Aim: among 8 films with (100) faces, find one with an ionisation energy of 5.220 eV, within 0.100 eV. Candidates are calculated one by one with r2SCAN in the unnamed plane-wave code. Earlier calculations already provide the band gaps of the candidates, shown here:

| candidate | crystal structure | film | band gap (eV) |
|---|---|---|---|
| HfO2(100) | Pca2_1 | 13.2 Å | 4.667 |
| Al4GaP5(100) | Imm2 | 5.8 Å | 0.702 |
| Ba2Cu2O3(100) | C2/m | 12.9 Å | 2.087 |
| YNbO4(100) | P2_1 | 15.3 Å | 3.138 |
| Y4ScAs5(100) | I4/m | 9.0 Å | 0.215 |
| SrCl2(100) | Pnnm | 16.5 Å | 5.692 |
| Sc3Al2N5(100) | C2/m | 3.5 Å | 1.249 |
| ZrTiO4(100) | Pmma | 9.7 Å | 2.632 |

Among films with (100) faces, those whose band gap is larger have mostly shown a higher ionisation energy in earlier results. The search uses this as a guide. First candidate: SrCl2(100), with an ionisation energy of 7.804 eV. This is too high. The next candidate should have a smaller band gap. ZrTiO4(100), at 2.632 eV, gives 6.686 eV. The result is too high. Next comes Al4GaP5(100), whose band gap is smaller (0.702 eV). It gives 5.740 eV. To come down, the next choice is Y4ScAs5(100), whose band gap of 0.215 eV is smaller. It gives 4.149 eV. Outcome: none. By the search rule and the results so far, the band gap should lie between 0.215 eV and 0.702 eV. No remaining candidate has a band gap in that interval. The nearest value came from Al4GaP5(100) (5.740 eV).